Finding the right density among crystals that contain magnesium

The aim here is to find, among 13 crystals that contain magnesium, one with a density of 3.571 g/cm³ to within 0.080 g/cm³. Each candidate is calculated in turn using optB86b-vdW in VASP 6.6.1.

The candidates and their known mean atomic mass are as follows.

| candidate | structure | mean atomic mass (u) |
|---|---|---|
| MgSi2GeN4 | I-4 | 26.14 |
| SrMg2O3 | Immm | 30.70 |
| Y3Mg2Al | P-3m1 | 57.05 |
| MgCd3Se4 | P-43m | 84.68 |
| MgO | rock salt | 20.15 |
| MgZnO2 | P3m1 | 30.42 |
| MgGeP2 | P-4m2 | 39.72 |
| NaMgAs | P4/nmm | 40.74 |
| MgPd | CsCl type | 65.36 |
| Mg2Sn | antifluorite | 55.77 |
| MgO | wurtzite | 20.15 |
| Li2MgZrO4 | I-4m2 | 24.18 |
| Y3Mg2Zn | P-3m1 | 63.45 |

Among crystals that contain magnesium, earlier results indicate that the mean atomic mass and the density tend to rise together. This is used to guide the choice. Starting with MgZnO2, the calculation gives 4.199 g/cm³. Too high, so a lower mean atomic mass is called for. The next choice is MgO (rock salt), at 20.15 u, and it yields 3.559 g/cm³. That meets the target: MgO (rock salt) gives 3.559 g/cm³, after two runs in total.